### Which biaxial strain in the (001) plane gives MgZnSn4O10 (Amm2) the mean nearest-neighbour distance we want?

At which biaxial strain in the (001) plane does the mean nearest-neighbour distance of MgZnSn4O10 (Amm2) reach 2.0119 Å, to within 0.0009 Å? Calculations with PBEsol in VASP can answer that. The calculations can only be run at a fixed set of settings: -2, -1, 0, +1 and +2 %.

To begin with, a calculation at 0 % yields 2.0189 Å. It is well established that stretching a crystal usually moves its atoms apart. Given that the current value is too high, -1 % is the natural next choice, and it yields 2.0145 Å.

The last two points, joined by a straight line, suggest about -1.6 %. Taking the nearest setting, -2 %, the result is 2.0102 Å. No available setting hits the target. Between the neighbouring settings -2 % and -1 %, the results bracket 2.0119 Å without either being close enough. Of the pair, -2 % comes nearest, at 2.0102 Å. Drawing a straight line between the two results suggests the target would be met at about -1.6 %.

The table that follows gathers every run in this search, from first to last.

<table>
<tr><th>strain (%)</th><th>mean nearest-neighbour distance (Å)</th></tr>
<tr><td>0</td><td>2.0189</td></tr>
<tr><td>-1</td><td>2.0145</td></tr>
<tr><td>-2</td><td>2.0102</td></tr>
</table>